The target is a minimum direct gap of 0.73 eV for TiPbSO2 (P4/mmm), within 0.02 eV, and the setting to find is the pressure. The runs used HSE06 in VASP. Structure relaxation was done earlier, with PBEsol. Runs are possible only at 0, 2.5, 5 and 7.5 GPa.

At 0 GPa, the first run gives 0.78 eV.

With the first run at the limit of the range giving a value that was too high, every remaining setting lies on one side of it. Next in line was 2.5 GPa, which gave 0.70 eV. There is no setting that meets 0.73 eV within the tolerance. The results for the neighbouring settings 0 GPa and 2.5 GPa lie on either side of it, and neither is close enough. 2.5 GPa is the closer one, at 0.70 eV. Joining the two results with a straight line gives about 1.6 GPa for the target.